The question is which of these 11 crystals of space group I4/mcm has an effective electron mass of 0.82 mₑ, within 0.02 mₑ. The effective electron mass is calculated with PBE in GPAW 26.7.0, one candidate at a time. Here is the band gap of each candidate, taken from earlier calculations:

```
candidate  band gap (eV)
NaGaSe2             1.62
NaInTe2             0.63
RbInTe2             1.14
MgTiO3              2.18
CsBa2Br5            4.34
KInTe2              1.02
MgZrO3              2.04
BaZrO3              3.13
LiInTe2             0.45
AgAuF4              1.06
PbZrO3              2.14
```

Among crystals of space group I4/mcm, a larger band gap has mostly gone with a larger effective electron mass in earlier results, so the next candidate is chosen accordingly.

The first candidate is PbZrO3, with an effective electron mass of 0.31 mₑ. Too low. The next candidate is BaZrO3, whose band gap is larger at 3.13 eV, and it gives 0.51 mₑ. The result is below the target, so I moved to a crystal with a larger band gap, namely CsBa2Br5 at 4.34 eV. It gives 0.82 mₑ. This is close enough to 0.82 mₑ, and the search ends here after three runs.